Among 12 crystals of space group Cm, which one has a transverse speed of sound of 2.9 km/s, within 0.1 km/s? I find out with PET-OMat-S calculations in UPET, one crystal at a time.

The table below lists the volume per atom of each candidate, taken from earlier calculations.

| candidate | volume per atom (Å³) |
|---|---|
| Ga3In2SbAs4 | 27.3 |
| Zn2CdHg3Te3S3 | 29.3 |
| ZnInAgTe3 | 33.2 |
| Ga3In2Sb4As | 31.1 |
| Zr7HfC5N3 | 12.6 |
| ZnCd9Hg2S12 | 25.8 |
| TaNb2Co3 | 14.4 |
| AlGa3SbAs2P | 24.5 |
| Al2Ga3As4P | 23.1 |
| W3Si5Ge | 14.0 |
| HfNbAs4 | 19.4 |
| Cu4AgPt | 13.5 |

In earlier results for crystals of space group Cm, the volume per atom and the transverse speed of sound mostly move in opposite directions: a larger volume per atom usually means a lower transverse speed of sound. I let this guide the search. Starting with Zr7HfC5N3, I find 4.6 km/s. The result is above the target. I therefore choose AlGa3SbAs2P, with a larger volume per atom of 24.5 Å³, and get 2.9 km/s. It matches the target of 2.9 km/s within the tolerance, so this is the crystal I was looking for.